Calculations with PET-OMAD-S+D3(BJ) in UPET 0.3.1 are used to find the share of Se replaced by S at which ZnSe (zinc blende) attains a lattice parameter c of 5.4855 Å, to within 0.0100 Å. Runs can be carried out at 0, 33.3, 66.7 and 100 %, and at no other setting.

The opening run is made at 66.7 % and gives 5.3907 Å. The value is below the target, but one result cannot show how the setting should change. A second run at 0 % gives 5.5743 Å. A straight line through the last two runs reaches the target at about 32 %. The nearest available setting is 33.3 %, which gives 5.4808 Å. This is within the tolerance, and the search ends after three runs.